**Screening crystals of space group P-6 for a target elastic constant C44**

We look among 10 crystals of space group P-6 for one with an elastic constant C44 of 48 GPa, within 6 GPa. The elastic constant C44 is calculated for one candidate at a time, with PET-OMAD-S in UPET. Earlier calculations give the volume per atom of each candidate:

| candidate | volume per atom (Å³) |
|---|---|
| ZrPd4Si | 15.190 |
| NbVC2 | 10.962 |
| Ta2VN3 | 10.529 |
| TaNbP2 | 17.542 |
| Ta3VW2C6 | 11.165 |
| Hf3Sn3N8 | 16.646 |
| TaVN2 | 10.226 |
| Hf3Ge3N8 | 14.530 |
| Pt6SiGe2 | 14.918 |
| Hf3Si3N8 | 13.392 |

The choice follows a trend from earlier results for crystals of space group P-6: where the volume per atom is larger, the elastic constant C44 is mostly lower.

For TaVN2, the first candidate, the elastic constant C44 is 177 GPa. This is too high, so a crystal with a larger volume per atom is next: ZrPd4Si, with 15.190 Å³. It gives 47 GPa. The result is close enough to 48 GPa, so this is the crystal looked for.